The task is to find the pressure at which Li2MoGeO6 (R-3) has a change in volume per atom of -4.3 %, within 0.2 %. I use r2SCAN calculations in VASP for it. I can run the calculations at 2, 4, 6 and 8 GPa and at no other settings.

My first run is at 6 GPa. It gives -3.2 %. The value lies above the target. To find the direction, I add a run at 4 GPa, which gives -2.2 %. A straight line through the last two runs reaches the target at about 8.2 GPa. The nearest setting available is 8 GPa, and it gives -4.3 %. It falls within the tolerance, which ends the search after three runs.